Screening films with (100) faces for a target work function

Which of 15 films with (100) faces has a work function of 4.429 eV, to within 0.050 eV? We calculate the work function for one candidate at a time, using PBE in VASP 6.6.1.

From earlier calculations we already know the mean nearest-neighbour distance of each candidate:

| candidate | crystal structure | film | mean nearest-neighbour distance (Å) |
|---|---|---|---|
| AlCo(100) | Pmmn | 6.7 Å | 2.44 |
| TiTaSiGe(100) | Pmmn | 7.2 Å | 2.56 |
| Hf4CuAu(100) | C2/m | 22.9 Å | 2.87 |
| Ga3BiAs2(100) | I-4m2 | 6.3 Å | 2.54 |
| AlWBi(100) | I4mm | 8.8 Å | 2.71 |
| ScAg2(100) | I4/mmm | 7.1 Å | 2.86 |
| Nb2Mo3(100) | – | 13 Å, Mo at the surface | 2.65 |
| Zr2Zn(100) | – | 8 Å, Zn at the surface | 2.92 |
| HfSiTe(100) | P4/nmm | 9.1 Å | 2.71 |
| TaV(100) | Cmmm | 9.7 Å | 2.63 |
| Cu2Sb(100) | P4/nmm | 6.1 Å | 2.55 |
| CrMoO4(100) | Cmmm | 9.7 Å | 1.89 |
| CoNi2Si6(100) | I4/mmm | 7.6 Å | 2.32 |
| LaCu2Sn2(100) | P4/nmm | 4.5 Å | 2.73 |
| LaSi2(100) | I4_1/amd | 6.5 Å | 2.60 |

Among films with (100) faces, a larger mean nearest-neighbour distance has mostly gone with a smaller work function in earlier results, and this helps us decide what to try next.

Our first calculation is for Nb2Mo3(100), and it gives 3.981 eV. The result is below the target, so the next candidate should have a smaller mean nearest-neighbour distance. We choose AlCo(100), with 2.44 Å, and get 4.432 eV. The result is near enough to 4.429 eV, and this crystal is the one we wanted.